# The pressure at which TiAl2Ag (P4/mmm) reaches a given Fermi velocity

The question here is what pressure brings the Fermi velocity of TiAl2Ag (P4/mmm) to 4.537 ×10⁵ m/s, within 0.006 ×10⁵ m/s. Runs with PBE in VASP are used to find it. Within this data set, results can only be looked up at 0, 1.5, 3, 4.5 and 6 GPa.

At 0 GPa, the first calculation gives 4.473 ×10⁵ m/s. The first run used a setting at one end of the available range, and its value came out too low. Only settings on one side of it remain, so the next run uses 3 GPa. It gives 4.540 ×10⁵ m/s. The result is within the tolerance, so the search stops here. Interpolated between the runs, the point where the value is exactly 4.537 ×10⁵ m/s lies at about 2.87 GPa.